Using r2SCAN in GPAW 26.7.0, we calculate the Debye temperature of 14 crystals that contain aluminium, one at a time, until we find one at 281.6 K within 10.0 K.

For every candidate, the mean atomic mass is known in advance and listed below.

| candidate | mean atomic mass (u) |
|---|---|
| Al2Cu (I4/mmm) | 39.17 |
| AlAuTe2 (I-42d) | 119.79 |
| Al3Ga3As5P (P3m1) | 57.97 |
| AlRh (CsCl type) | 64.95 |
| TiAl (P4/mmm) | 37.42 |
| AlGaAu (half-Heusler) | 97.89 |
| InAlSb2 (P3m1) | 96.33 |
| AlCd2AgTe4 (I-42m) | 108.76 |
| Al4Cu2AsPSe4 (C222) | 54.73 |
| AlCd2AuTe4 (I-42m) | 119.90 |
| Al2SbAs (P3m1) | 62.66 |
| Al3GaSbAs3 (R3m) | 62.15 |
| AlCd2CuTe4 (I-42m) | 103.22 |
| Al2Cu (I4/mcm) | 39.17 |

When choosing among crystals that contain aluminium, it helps that a higher mean atomic mass has mostly gone with a lower Debye temperature in earlier results for such crystals. We let this guide the search.

The first candidate is AlAuTe2, and its Debye temperature comes out at 190.5 K.

The result is below the target. We therefore move to a lower mean atomic mass and try AlGaAu (97.89 u), which gives 240.9 K.

That is too low, so next we take a crystal with a lower mean atomic mass: InAlSb2, whose mean atomic mass is 96.33 u. It gives 242.0 K.

We are too low, which points to a crystal with a lower mean atomic mass. With 64.95 u, AlRh fits, and it gives 494.9 K.

So the search ends without a match. Going by the results so far and the rule that guided the search, the crystal we want should have a mean atomic mass between 64.95 u and 96.33 u, but none of the untried candidates falls in that range. The closest result was that of InAlSb2, at 242.0 K.